## A target maximum zone-centre phonon frequency without LO shift among crystals of space group Imm2

Calculations with Stillinger-Weber in LAMMPS are used to find which of 10 crystals of space group Imm2 reaches a maximum zone-centre phonon frequency without LO shift of 414.9 cm⁻¹, within 8.0 cm⁻¹. We go through the candidates one by one. Earlier calculations provide a useful starting point. The table lists the volume per atom of every candidate.

| candidate | volume per atom (Å³) |
|---|---|
| Cd5TeSe2S2 | 27.637 |
| Zn2CdHg2S5 | 22.858 |
| Zn3Hg2Se5 | 24.787 |
| Hg5SeS4 | 25.682 |
| Cd2HgTe2Se | 31.831 |
| Hg5Te4Se | 32.520 |
| ZnHg2SeS2 | 24.337 |
| Zn3Te2Se | 26.443 |
| Zn5TeSe3S | 23.448 |
| Zn3Cd2Te4Se | 29.298 |

A trend from earlier results guides the choice. Among crystals of space group Imm2, those whose volume per atom is larger mostly have a maximum zone-centre phonon frequency without LO shift that is lower. The search opens with Cd2HgTe2Se, whose maximum zone-centre phonon frequency without LO shift turns out to be 228.0 cm⁻¹. Too low. To bring the value up, we move to a smaller volume per atom. The next candidate is ZnHg2SeS2 with 24.337 Å³, and it gives 417.7 cm⁻¹. The result lies within the tolerance, so we have found the crystal we wanted after two runs.